The aim of this series of runs is to find the biaxial strain in the (100) plane at which the in-plane stress of MnCdTe2 (Pmmm) reaches 0.6 GPa, within 0.1 GPa. Each run is a CHGNet 0.3.0 calculation in the chgnet package. Runs can be carried out at -2, -1, +1 and +2 % and at no other settings.

Starting at +2 %, the value obtained is 1.2 GPa.

The value so far was too high, and since more stretching needs more tensile stress, the search moved to +1 %, which gave 0.6 GPa. As this lies within the tolerance of the target, the search ended at this point.